Which biaxial strain in the (001) plane yields a density of 4.809 g/cm³ (within 0.010 g/cm³) for AlGa2As3 (Imm2)? We answer with PBEsol calculations in GPAW 26.7.0. Only -2, -1, 0, +1 and +2 % are available as settings for the runs.

We begin with 0 %. The result is 4.705 g/cm³.

The current result is too low. We use the fact that stretching a crystal usually lowers its density and choose -1 % as the next setting. This run gives 4.755 g/cm³.

A linear estimate puts the target at about -2.1 %. The closest available setting is -2 %, which yields 4.808 g/cm³.

This matches the target 4.809 g/cm³ within the tolerance, so no further run is needed. The search uses three runs.